Target: a shear modulus of 19.47 GPa ± 0.90 GPa, sought among 10 crystals of space group P3m1. Each candidate is a separate LDA calculation in CP2K. Earlier calculations give the following values of mean nearest-neighbour distance for the candidates:

| candidate | mean nearest-neighbour distance (Å) |
|---|---|
| Sn4Se3S5 | 2.607 |
| SiSeS | 2.357 |
| ZnCd2S3 | 2.403 |
| SiSnC2 | 1.952 |
| Zr2SeS3 | 2.549 |
| AlGa2As2N | 2.184 |
| ZnCd2Se3 | 2.516 |
| PTeI | 2.771 |
| Ga4Te2SeS | 2.465 |
| Al3Bi2As | 2.574 |

Among crystals of space group P3m1, a larger mean nearest-neighbour distance has mostly gone with a lower shear modulus in earlier results. The search used this as a guide.

1. Starting with SiSnC2, the calculated shear modulus is 134.73 GPa.
2. As the result exceeds the target, the next candidate has a larger mean nearest-neighbour distance. Sn4Se3S5 (2.607 Å) yields 24.00 GPa.
3. Too high. Moving to a larger mean nearest-neighbour distance, the search takes PTeI, at 2.771 Å, which returns 20.17 GPa.

This crystal meets the target within the tolerance, and the search finished after three runs.